The question here is at which strain along [110] under uniaxial stress the volume per atom of Sr2AlSbO6 (Fm-3m) reaches 12.29 Å³, within 0.01 Å³. Calculations with PBE in VASP 6.6.1 are used to answer it. Only the settings 0, +0.75, +1.5 and +2.25 % were available for the runs.

With +0.75 % as the first setting, the result is 12.19 Å³. It is known that stretching a crystal usually gives it more volume. With the present value too low, the next run therefore uses +1.5 %, which yields 12.24 Å³. A straight line through the last two runs reaches the target at about +2.25 %. The nearest available setting is +2.25 %, and it gives 12.30 Å³. The tolerance is satisfied at this point, which concludes the search.